**Finding the number of layers at which InS (R-3m) has a given ionisation energy**

We want the ionisation energy of InS (R-3m) to be 6.20 eV, within 0.02 eV. The question is which number of layers gives this. Calculations with rVV10 in the unnamed code answer it. Calculations are available only at 1, 2, 3 and 4 layers.

Start with 3 layers. The calculation returns 6.08 eV. We are too low, but one run cannot show the way. The next run is at 4 layers. It gives 6.01 eV. The value moved away from the target. We therefore try 2 layers instead. It gives 6.20 eV. The target of 6.20 eV is reached within the tolerance. The search ends after three runs.